A search of crystals of two elements for a given effective electron mass

Problem: find one of 11 crystals of two elements with an effective electron mass of 0.52 mₑ, allowing 0.02 mₑ. Calculations use PBE in the unnamed plane-wave code, one candidate at a time. Values of band gap for the candidates, known from earlier calculations, are given in the table.

```
candidate	structure	band gap (eV)
Li2O	antifluorite	4.98
B6Sb	R-3m	2.00
ZnS	P3m1	2.03
ZnTe	P6_3mc	1.09
SiO2	C222_1	5.52
CdS	wurtzite	1.11
GaN	rock salt	0.41
BaO2	I4/mmm	2.31
YF3	Fm-3m	5.73
PbCl2	rutile	3.11
SnO2	rutile	0.68
```

Earlier results for crystals of two elements show that those with a larger band gap mostly have a larger effective electron mass. This guides the choice of the next candidate.

For B6Sb, the first candidate, the calculation gives 0.22 mₑ.

The result falls short of the target. We therefore choose Li2O, whose band gap is larger (4.98 eV), and obtain 0.52 mₑ.

The result meets the target of 0.52 mₑ, so this is the crystal that was looked for.